This record follows a search through 8 crystals of space group P2/m for a band gap of 3.784 eV, within 0.100 eV. Each candidate is calculated in turn with PBE+U, using VASP 6.6.1. All crystal structures were first relaxed with PBEsol, and the calculations were then done on those structures. The mean atomic mass of each candidate is already known and is listed below.

\begin{tabular}{lr}
\hline
candidate & mean atomic mass (u) \\
\hline
Mn3NiF8 & 31.29 \\
MgAgHBr2 & 58.60 \\
Mn3CuF8 & 31.70 \\
MgCuHBr2 & 49.73 \\
Mn3FeF8 & 31.05 \\
ZrNbMo2 & 94.01 \\
NaScZn4N4 & 38.55 \\
LiMgHBr2 & 38.41 \\
\hline
\end{tabular}

Among crystals of space group P2/m, a higher mean atomic mass has mostly gone with a smaller band gap in earlier results. We use this to pick the next candidate.

First we calculate ZrNbMo2, which gives 0.000 eV. Too low. Moving to a lower mean atomic mass, the search takes LiMgHBr2, at 38.41 u, which returns 3.724 eV. This crystal is the one the search was for. It took two runs to find it.